I looked for the biaxial strain in the (111) plane at which the minimum direct gap of CsRbPtI6 (F-43m) hits 0.326 eV (tolerance 0.004 eV), using LDA in GPAW 26.7.0. The crystal structures used here were relaxed with r2SCAN first. Runs are only available at -2.4, -1.6, -0.8 and 0 %.

A first run at -2.4 % gives 0.296 eV.

Since the starting run used an extreme setting and fell short, everything left lies on one side of it. -0.8 % is next and gives 0.354 eV.

A linear estimate from the last two runs points to about -1.57 %, so I ran the nearest setting, -1.6 %: 0.325 eV.

That is close enough, so the search stops after three runs.

The table lists every run from above in the order it was made.

| strain (%) | minimum direct gap (eV) |
|---|---|
| -2.4 | 0.296 |
| -0.8 | 0.354 |
| -1.6 | 0.325 |